Pressure as a control parameter for the band gap of SnPbO3 (cubic perovskite)

For SnPbO3 (cubic perovskite), the pressure required to bring the band gap to 1.830 eV, within 0.030 eV, was established by a series of revTPSS calculations with VASP. The available settings are restricted to 0, 2, 4 and 8 GPa.

A first run at 4 GPa gave 1.996 eV. As the result exceeded the target and one run does not indicate the direction, a second calculation was performed at 8 GPa, yielding 2.282 eV. A linear estimate from the previous two runs suggests 1.7 GPa. Accordingly, 2 GPa was chosen as the nearest available setting, yielding 1.845 eV. The deviation from the target of 1.830 eV is smaller than the tolerance, and the search was stopped at this point.

The table below gives all of the preceding runs, arranged in the order of their execution.

```
pressure (GPa)  band gap (eV)
4                       1.996
8                       2.282
2                       1.845
```